## Finding a crystal with the wanted Debye temperature among crystals with the rock-salt structure

Using AM05 in Quantum ESPRESSO 7.5, I went through 13 crystals with the rock-salt structure one at a time to find one with a Debye temperature of 254 K, allowing 30 K. Here is the mean atomic mass for each candidate, which was known beforehand.

| candidate | mean atomic mass (u) |
|---|---|
| TaN | 97 |
| InN | 64 |
| CdO | 64 |
| ScN | 29 |
| ScSe | 62 |
| VC | 31 |
| SrO | 52 |
| SnTe | 123 |
| ZrN | 53 |
| HfN | 96 |
| SnSe | 99 |
| ScAs | 60 |
| TaC | 96 |

For crystals with the rock-salt structure, a higher mean atomic mass had mostly gone with a lower Debye temperature in earlier results. I chose candidates with that in mind.

1. First I calculated ScSe. Its Debye temperature was 353 K.
2. The result was above the target, so the next candidate needed a higher mean atomic mass. I chose CdO (64 u), which gave 339 K.
3. Too high, so I moved to a higher mean atomic mass and tried TaC, whose mean atomic mass is 96 u. The result was 593 K.
4. The step to TaC led away from the target, against expectation, so the mean atomic mass did not tell the whole story. The search continued. Since the value was too high, I went for SnTe, with a higher mean atomic mass of 123 u. It came out at 225 K.

The result was within the tolerance, so the search among the crystals ended here after four runs.